The share of Al replaced by Ga required for a chosen lattice parameter a in AlAgS2 (P3m1)

Our task is to locate the share of Al replaced by Ga that brings the lattice parameter a of AlAgS2 (P3m1) to 3.52 Å, within 0.01 Å, by means of r2SCAN calculations in the unnamed code. Calculations are available only at the following settings: 0, 33.3, 66.7 and 100 %.

The calculation at 33.3 %, our starting point, gives 3.54 Å.
The result lies above the target. To learn in which direction to move, we make a second run at 0 % and obtain 3.52 Å.
The result therefore meets the target within the tolerance. In total, two runs were needed.